## Pressure as a control on the lattice parameter a of AlCo (CsCl type)

The task was to find the pressure that brought the lattice parameter a of AlCo (CsCl type) to 2.8420 Å, within 0.0030 Å. Calculations were done with PBE in SIESTA. Only the settings 0, 3, 6 and 12 GPa were accessible to the calculations.

At 0 GPa, the first result was 2.8567 Å. Because pressure usually shortens the lattice parameters, and the value so far was too high, we moved to 6 GPa. It gave 2.8266 Å. A straight line through the last two runs reached the target at about 2.9 GPa. The nearest available setting was 3 GPa, which gave 2.8412 Å. This met the target of 2.8420 Å within the tolerance after three runs in total.